Picking one of the crystals of four elements by its mean nearest-neighbour distance

Take 11 crystals of four elements. We look for a mean nearest-neighbour distance of 2.207 Å, with a tolerance of 0.040 Å. We calculate one crystal after another with PET-OMAD-S in UPET.

We do know the mean atomic mass of every candidate. The table lists it:

```
candidate    structure  mean atomic mass (u)
Ba2TiSnO6        Fm-3m                    54
MgSi2SnN4           Cm                    32
Sc2InCuO4        P-6m2                    42
Sr6SeCN2        P4/mmm                    64
ZrAgTeSe           R3m                   101
MgZnAgSn         F-43m                    79
GaB4P2N3           R3m                    22
TaNbVN3           P3m1                    61
K4Li4Te3S         I4mm                    50
Ga2In2SbAs3         Cm                    89
GaInCu2S4          I-4                    55
```

For crystals of four elements, a higher mean atomic mass mostly goes with a larger mean nearest-neighbour distance. That is what earlier results show. So it guides which candidate we pick. First up is MgZnAgSn, which gives 2.917 Å. The value is above the target. Next comes a crystal with a lower mean atomic mass: Sc2InCuO4, at 42 u. Its result is 2.016 Å. The last two results define a straight line. That line reaches the target near a mean atomic mass of 50 u. So we take K4Li4Te3S, at 50 u, and get 2.882 Å. Let me write down the range: 42 u to 50 u. That is where the mean atomic mass of the crystal we want should fall, given the rule and the results so far. Next to it go the untried candidates. None of them fits inside the range. The search closes after three runs, with Sc2InCuO4 nearest at 2.016 Å.